The question is at which share of Ge replaced by Sn the lattice parameter a of GeC (single layer) reaches 3.4653 Å, within 0.0200 Å. Calculations with PBEsol in GPAW answer it. The set of accessible settings is limited to 0, 25, 50, 75 and 100 %.

The search starts at 0 %. The result is 3.2353 Å. The first run used a setting at one end of the range. Its result was too low. Only settings on one side now remain. The next run uses 50 %. It gives 3.3933 Å. Drawing a straight line through the last two runs puts the target at about 73 %. The run is made at 75 %, as close as possible. It gives 3.4776 Å. The tolerance is met. The search concludes with three runs in total.